**Pressure needed for a target volume per atom of Al2PN (P3m1)**

For Al2PN (P3m1), the volume per atom depends on the pressure. Runs with HSE06 in VASP find the pressure that gives 14.897 Å³, within 0.040 Å³. The available settings are 0, 2.5, 5 and 7.5 GPa. No other setting can be run.

The search starts at 7.5 GPa. The result is 14.105 Å³. The value is too low. We know that pressure lowers the volume per atom. So we move to 2.5 GPa. The result is 14.610 Å³. The last two runs define a straight line. It meets the target near −0.3 GPa. The closest setting is 0 GPa, which gives 14.899 Å³. This is within the tolerance. The search ends.

Each run described above appears in the table, in the order in which it was made.

| pressure (GPa) | volume per atom (Å³) |
|---|---|
| 7.5 | 14.105 |
| 2.5 | 14.610 |
| 0 | 14.899 |